The task is to find which of 13 crystals of space group I-4m2 has an effective electron mass of 0.37 mₑ, within 0.06 mₑ. The effective electron mass is calculated for one candidate at a time with LDA in VASP 6.6.1.

We start from the band gap of the candidates, taken from earlier calculations and collected in the table below.

| candidate | band gap (eV) |
|---|---|
| GaB2PN2 | 0.80 |
| Ga5As3P2 | 1.00 |
| YNbSiGeS8 | 0.56 |
| LuScTa2O8 | 3.91 |
| ScTaSi2O8 | 3.70 |
| ZrTiO4 | 2.22 |
| TaNbGa2O8 | 3.28 |
| TaNbIn2O8 | 2.48 |
| Th2SiGeO8 | 4.41 |
| Hf2TiSiO8 | 3.78 |
| Zn4CdTe5 | 1.08 |
| SiGeO4 | 3.42 |
| AlGa2N3 | 2.64 |

In earlier results for crystals of space group I-4m2, the effective electron mass has mostly been larger where the band gap is larger, so the band gap serves as a guide for picking candidates.

The search begins with Hf2TiSiO8, whose effective electron mass is 1.63 mₑ.

The target lies below this result, so the search continues with GaB2PN2, which has a smaller band gap of 0.80 eV. It yields 0.40 mₑ.

This crystal therefore meets the target of 0.37 mₑ, and the search is complete after two runs.